# Dependence of the work function of VB (Cmcm) on the thickness of a film with (001) faces

At what thickness of a film with (001) faces does the work function of VB (Cmcm) come to 4.145 eV, within 0.010 eV? To find out, calculations were run with PBE in GPAW. Calculations are available only at the settings 4.5, 5.9, 7.4 and 8.9 Å.

The first run, at 8.9 Å, gives 3.923 eV. The result of the first run, made at an end of the range, is too low. Only settings on one side are left, and 5.9 Å comes next, giving 3.979 eV. The last run came closer but fell short, so the setting is moved further, to 4.5 Å. This gives 4.144 eV. This is close enough to the target of 4.145 eV, and the search stops.